Crystals that contain aluminium: selection by band gap

Using rSCAN in GPAW, the band gap is calculated for candidates from a set of 9 crystals that contain aluminium, one after another, until one reaches 3.3 eV within 0.2 eV. For each candidate, the formation energy has already been calculated. These values are given in the table that follows.

\begin{tabular}{lr}
\hline
candidate & formation energy (eV/atom) \\
\hline
Nb6AlGa (Pm-3) & -0.2371 \\
AlCo2Si2 (P-3m1) & -0.4472 \\
AlIr (CsCl type) & -1.0062 \\
AlN (rock salt) & -1.4611 \\
ZnAlCo (half-Heusler) & 0.0776 \\
BaZrAl2O6 (I-42m) & -3.1601 \\
AlSb (zinc blende) & -0.2948 \\
LiAlSi (half-Heusler) & -0.2651 \\
AlN (wurtzite) & -1.6378 \\
\hline
\end{tabular}

In earlier results for crystals that contain aluminium, those with a higher formation energy mostly had a smaller band gap. The search relies on this trend when choosing candidates. The first candidate is AlSb, whose band gap comes out as 1.5 eV. Since the result is below the target, a crystal with a lower formation energy is chosen next. This is AlIr, whose formation energy is -1.0062 eV/atom, and its result is 0.0 eV. The calculation for AlIr does not follow the expected trend and takes the result further from the target. This indicates that more than the formation energy is involved, and the search carries on. Because the last result is too low, the search moves to a crystal with a lower formation energy, namely BaZrAl2O6 (-3.1601 eV/atom). The result is 3.4 eV. The target is reached with BaZrAl2O6, at 3.4 eV. In total, three runs were needed.